We want the biaxial strain in the (0001) plane at which the mean nearest-neighbour distance of Mg2Zn5CdO8 (R3m) comes to 1.999 Å, give or take 0.001 Å. Calculations with PBE in Quantum ESPRESSO should tell us. For this study, runs are limited to -0.75, 0, +0.75 and +1.5 %, with nothing in between.

First up is +0.75 %, giving 2.006 Å. So far the result is too high. We know that stretching a crystal usually moves its atoms apart, so that points to −0.75 % as the next setting. It gives 1.999 Å. Close enough to the target of 1.999 Å, so we are done after two runs.